The question is which of 12 crystals that contain germanium reaches a minimum direct gap of 2.207 eV, within 0.100 eV. We answer it by calculating one candidate after the other with r2SCAN+rVV10 in the unnamed plane-wave code. For every candidate the mean atomic mass is known beforehand, and we list it below.

| candidate | mean atomic mass (u) |
|---|---|
| TiGeO3 (cubic perovskite) | 33.70 |
| GeSeS (P3m1) | 61.22 |
| ZrGe3O8 (Cmmm) | 36.43 |
| ZnGe2H6 (P2_1/c) | 24.08 |
| HfGeSn2O8 (Pmm2) | 51.38 |
| GeBi3SbTe7 (P3m1) | 142.88 |
| Y2SiGeO7 (Cm) | 35.50 |
| GeSn2Se2S (P3m1) | 83.34 |
| PbGeO3 (R32) | 65.57 |
| SiGe (zinc blende) | 50.36 |
| Ge4TeSeS2 (Pm) | 70.15 |
| GePS3 (Pc) | 39.96 |

A useful guide comes from earlier results for crystals that contain germanium. Those with a higher mean atomic mass mostly have a smaller minimum direct gap, so we pick candidates with this in mind. The search opens with TiGeO3. Its minimum direct gap is 2.434 eV. The result is above the target. We therefore try GePS3, with a higher mean atomic mass of 39.96 u, and obtain 2.411 eV. The value lies above the target. Moving to a higher mean atomic mass, we calculate SiGe, whose mean atomic mass is 50.36 u, and get 2.225 eV. This value is within the tolerance, so this crystal is the one we wanted.